Target: a band gap of 4.10 eV for TaNbO5 (C2/m), within 0.01 eV. The pressure is varied. Runs use GLLB-SC in GPAW 26.7.0. The calculations use structures relaxed beforehand with r2SCAN. Runs are available only at 0, 2, 4 and 6 GPa.

The first run is at 0 GPa. It gives 4.04 eV. Since the first value was too low and came from an end setting, the search can only move one way. It moves to 2 GPa, which gives 4.07 eV. A linear estimate from the last two runs puts the target at about 4.0 GPa. The next run is at 4 GPa, the nearest setting. Result: 4.10 eV. This is within the tolerance. The search ends.